# Finding the biaxial strain in the (0001) plane at which ZrHfAl4C5 (R3m) reaches a target in-plane stress

The question here is at which biaxial strain in the (0001) plane the in-plane stress of ZrHfAl4C5 (R3m) reaches 7.232 GPa, within 0.700 GPa. Calculations with PBE in VASP are used to answer it. Only the settings -1.6, -0.8, +0.8 and +1.6 % were available for the runs.

Starting at -0.8 %, the calculation gives -3.797 GPa. It is known that more stretching needs more tensile stress. With the present value too low, the next run therefore uses +1.6 %, which yields 6.932 GPa. This is within the tolerance, so the search ends here.